I sought, among 12 crystals that contain zinc, a crystal with a formation energy of -0.90 eV/atom within 0.06 eV/atom. The formation energy was computed with r2SCAN in VASP 6.6.1, one candidate at a time. For each candidate I already have the volume per atom from previous calculations, which the following table lists.

| candidate | structure | volume per atom (Å³) |
|---|---|---|
| Zn3CdO4 | Amm2 | 13.516 |
| MgZn3O4 | Cm | 11.852 |
| ZnGa2S4 | I-4 | 20.897 |
| Zn4Cd4Te5Se3 | Pm | 29.359 |
| CaZn5Te6 | P-31m | 25.250 |
| Zn3Sn2Se4S | Cm | 22.372 |
| Mg2ZnCu3S6 | P2/m | 16.061 |
| ZnAg2SnH8 | P3m1 | 14.854 |
| ZnSn3O4 | Cmmm | 14.222 |
| Sc2ZnSnN4 | Pm | 14.021 |
| HfZnAl2N4 | Pm | 11.876 |
| ZnIn2SnN4 | Pm | 14.640 |

My choice is guided by earlier results for crystals that contain zinc, in which those with a larger volume per atom mostly also show a higher formation energy.

The first candidate is Mg2ZnCu3S6, with a formation energy of -0.73 eV/atom. As the value is too high, I went on to ZnIn2SnN4, whose volume per atom of 14.640 Å³ is smaller. The calculation gives -0.08 eV/atom. Against the tendency I had assumed, ZnIn2SnN4 moves the value away from the target. This shows that the volume per atom does not determine everything. The search continues. As the value is too high, I went on to HfZnAl2N4, whose volume per atom of 11.876 Å³ is smaller. The calculation gives -1.35 eV/atom. A straight line through the last two results puts the target at a volume per atom of about 12.855 Å³. Of the remaining candidates, Zn3CdO4 comes nearest, at 13.516 Å³, and it gives -1.48 eV/atom. With Zn3CdO4 the value went the wrong way, against the expected tendency. Clearly the volume per atom does not settle the matter alone, and the search goes on. As the value is too low, I went on to ZnSn3O4, whose volume per atom of 14.222 Å³ is larger. The calculation gives -0.89 eV/atom. The search is over: this is the crystal that meets the target of -0.90 eV/atom.